The aim is to find the strain along [100] under uniaxial stress at which Ni2PdPt (C2/m) has a transverse strain of 0.5 %, to within 0.1 %. Each run uses PBEsol in VASP. No setting other than -2, -1, +1 and +2 % is available for a run.

The first run, at -1 %, gives 0.3 %.

It is established that a crystal that is stretched in one direction usually shrinks across it. With the value so far too low, the search continues at -2 %. The result is 0.6 %. This meets the tolerance. The search is complete.